## Which share of B replaced by Ga gives BP (zinc blende) the required mean nearest-neighbour distance

The task is to find the share of B replaced by Ga at which the mean nearest-neighbour distance of BP (zinc blende) reaches 2.1719 Å, within 0.0200 Å. r2SCAN+D3(BJ) calculations in GPAW provide the answer. The available runs cover 0, 25, 50, 75 and 100 % and no settings in between.

A first calculation at 25 % returns 2.0478 Å. That lies below the target. One run cannot show which way to move, so the next run goes to 50 % and gives 2.1110 Å. The linear estimate from the last two runs puts the target near 74 %. We run the closest setting, 75 %, and get 2.1612 Å. This is close enough to 2.1719 Å to meet the tolerance, so no further runs follow.